To find the biaxial strain in the (0001) plane at which Sc2GeTe2Se2 (R3m) has a density of 4.837 g/cm³ (within 0.009 g/cm³), I ran a series of rVV10 calculations with the unnamed code. The calculations can only be done at 0, +1, +2 and +3 %, not at values in between.

A first calculation at 0 % comes out at 5.020 g/cm³.

Because stretching a crystal usually lowers its density, a result that is too high points toward +2 %. Running that setting gives 4.896 g/cm³.

Following a linear estimate based on the last two runs, the target lies near +3.0 %. The nearest available choice, +3 %, gives 4.838 g/cm³.

That falls within the tolerance, so no further runs are needed.